GaIn3Se3S (P3m1): setting the mean nearest-neighbour distance through the choice of biaxial strain in the (0001) plane

To find the biaxial strain in the (0001) plane at which GaIn3Se3S (P3m1) has a mean nearest-neighbour distance of 2.57 Å (within 0.01 Å), I ran a series of PET-OMat-S+D3(BJ) calculations in UPET 0.3.1. No settings other than -1.5, 0, +1.5 and +3 % can be used for the runs.

At 0 %, the calculation gives 2.59 Å. Because stretching a crystal usually moves its atoms apart, and the current value is too high, the appropriate next step is −1.5 %. The run there gives 2.57 Å. This agrees with 2.57 Å within the tolerance, so no further runs are needed.